Exercise: which of 13 films that contain bismuth has a surface energy of 0.30 J/m², within 0.03 J/m²? The surface energy is calculated with PBEsol in Quantum ESPRESSO, one candidate at a time.

Earlier calculations give the mean nearest-neighbour distance of each candidate. They are listed below.

| candidate | crystal structure | film | mean nearest-neighbour distance (Å) |
|---|---|---|---|
| Bi2TeO2(101) | I4/mmm | 3.8 Å | 2.3152 |
| Sc2BiBrO4(101) | P4/mmm | 3.6 Å | 2.0859 |
| MnBi(11-20) | NiAs type | 4.2 Å | 2.7170 |
| RhPbBi(010) | Ima2 | 6.7 Å | 2.7004 |
| GaInBi2(11-20) | P3m1 | 9.2 Å | 2.7723 |
| La2BiN(100) | P4/nmm | 7.2 Å | 2.5637 |
| SrBi2O6(11-20) | P-31m | 5.6 Å | 2.0867 |
| GaBi(001) | P4/nmm | 18.8 Å | 2.9158 |
| Bi2SO2(101) | I4/mmm | 10.9 Å | 2.3258 |
| AgBiO2(010) | C2/m | 5.3 Å | 2.0584 |
| BiSeCl(001) | Pnma | 15.0 Å | 2.8102 |
| Bi2SeO2(101) | I4/mmm | 3.7 Å | 2.2824 |
| Ba2TaBiO6(010) | C2/m | 6.0 Å | 2.1005 |

What do earlier results tell us? For films that contain bismuth, the surface energy is mostly lower when the mean nearest-neighbour distance is larger. We pick candidates with this in mind.

Start with La2BiN(100). Its surface energy is 0.96 J/m². We are too high. A crystal with a larger mean nearest-neighbour distance should help. GaBi(001) has 2.9158 Å and gives 0.29 J/m². This crystal meets the target of 0.30 J/m². We stop after two runs.